The task is to find, among 11 crystals of space group C2/c, one whose Debye temperature is 176 K within 20 K. The Debye temperature comes from PET-OMAD-S calculations in UPET, run for one candidate at a time.

Here is the mean nearest-neighbour distance of each candidate, taken from earlier calculations:

| candidate | mean nearest-neighbour distance (Å) |
|---|---|
| LaNbO4 | 1.978 |
| LaTaO4 | 1.989 |
| K2Bi4S7 | 2.654 |
| AlInS2 | 2.434 |
| ScBiS2 | 2.586 |
| Sr2Ca | 4.016 |
| Ti3CN2 | 2.101 |
| NbAlO4 | 1.859 |
| Si5Sn3 | 2.440 |
| HfSnS4 | 2.467 |
| ScTaO4 | 1.942 |

The choice follows a trend seen in earlier results for crystals of space group C2/c: those with a larger mean nearest-neighbour distance mostly have a lower Debye temperature. First up is LaNbO4. Its Debye temperature comes out at 340 K. To bring the value down, the next candidate has a larger mean nearest-neighbour distance: HfSnS4 (2.467 Å). The result is 226 K. From the last two results, the linear estimate is a mean nearest-neighbour distance of about 2.681 Å. Among those left, K2Bi4S7 is nearest with 2.654 Å. It gives 138 K. A straight line through the last two results puts the target at a mean nearest-neighbour distance of about 2.573 Å. Of the remaining candidates, ScBiS2 comes closest with 2.586 Å, and it gives 221 K. No hit this time. The computed values point to a mean nearest-neighbour distance between 2.586 Å and 2.654 Å for the crystal we are after, and no remaining candidate sits in that range. K2Bi4S7 came closest with 138 K.